The aim of this numerical experiment is to find the pressure at which the mean nearest-neighbour distance of NbC (rock salt) reaches 2.221 Å, within 0.001 Å, using PET-OMAD-S calculations in UPET. Within the present set of calculations, the setting can take only the values 0, 2, 4 and 6 GPa, and values in between are not accessible.

We begin at 0 GPa, where the calculation yields 2.226 Å. As the current result is too high and pressure usually brings the atoms closer together, the search continues on the side this indicates, with 4 GPa. That run gives 2.215 Å. A linear estimate based on the two latest runs puts the target near 1.8 GPa. Running at 2 GPa, the nearest available setting, we obtain 2.220 Å. The result therefore agrees with the target of 2.221 Å within the tolerance, and no further runs are needed.